For ScTiCu2 (P4/mmm), we seek the biaxial strain in the (001) plane that yields a volume per atom of 14.884 Å³ to within 0.020 Å³, by means of PBEsol calculations in GPAW. Runs are available exclusively at -3.6, -2.4, -1.2 and 0 %, and no intermediate settings were examined.

Starting at 0 %, we obtain 15.301 Å³. The result to date is too high. It is established that stretching a crystal usually gives it more volume, so the search continues with -1.2 %, for which a value of 15.137 Å³ is obtained. A linear estimate based on the last two runs places the target near -3.1 %. The closest setting available is -3.6 %, which yields 14.891 Å³. The result agrees with 14.884 Å³ to within the tolerance, so the search ends here, after three runs in total.